Which of 9 crystals of four elements has a transverse speed of sound of 2.1 km/s, within 0.1 km/s? The transverse speed of sound is calculated with PET-OMat-S in UPET, one candidate at a time. Earlier calculations give the mean nearest-neighbour distance of all candidates. They are collected in the following table.

| candidate | structure | mean nearest-neighbour distance (Å) |
|---|---|---|
| CoPt3Si2Ge2 | Pm | 2.41 |
| Cd4Te2SeS | R3m | 2.70 |
| Zn3Cd5SeS7 | P3m1 | 2.48 |
| VBi2AsO8 | I-4 | 1.86 |
| CoPt2IrSi4 | Pm | 2.38 |
| Zr3Ta2CN4 | Amm2 | 2.27 |
| MgZnCd2S4 | I-4 | 2.43 |
| Mn3GaFe3Bi | P-6m2 | 2.55 |
| Y2MgNiAu | Cmmm | 2.83 |

For crystals of four elements, a larger mean nearest-neighbour distance has mostly been found together with a lower transverse speed of sound in earlier results. The next candidate was selected on this basis. The first candidate is Y2MgNiAu. Its transverse speed of sound comes out as 1.9 km/s. The value falls short of the target. A smaller mean nearest-neighbour distance is chosen, that of Cd4Te2SeS (2.70 Å), giving 1.7 km/s. Departure from the rule of thumb at Cd4Te2SeS: the result moved away from the target. More than the mean nearest-neighbour distance is involved. The search is continued. To raise the value, Zn3Cd5SeS7 is calculated (mean nearest-neighbour distance 2.48 Å, smaller): 2.1 km/s. Zn3Cd5SeS7 gives 2.1 km/s, which is accepted.